# Biaxial strain in the (0001) plane required for a given volume per atom in Si3N4 (P6_3/m)

The biaxial strain in the (0001) plane giving a volume per atom of 10.819 Å³ ± 0.030 Å³ for Si3N4 (P6_3/m) is sought. Runs are made with PBE+D3 in CP2K. Calculations can be carried out at -1.5, -0.75, 0, +0.75 and +1.5 % and at no other settings.

At 0 %, 10.544 Å³ is obtained.

Result so far: too low. It is known that stretching a crystal usually gives it more volume. Accordingly, +1.5 % was run next and gave 10.805 Å³.

The value is within the tolerance, and the search was stopped here, after two runs.